Volume per atom of CuBr2 (C2/m) as a function of biaxial strain in the (001) plane

This search determines the biaxial strain in the (001) plane that brings the volume per atom of CuBr2 (C2/m) to 24.276 Å³ (tolerance 0.050 Å³). Each run is a PBE+D3(BJ) calculation in VASP. Runs are available only at -1.6, -0.8, 0, +0.8 and +1.6 %.

The first run, at 0 %, gives 24.474 Å³. Because stretching a crystal usually gives it more volume, a value that is too high calls for a move toward -0.8 %. That run gives 24.245 Å³. The value falls inside the tolerance, and the search ends here.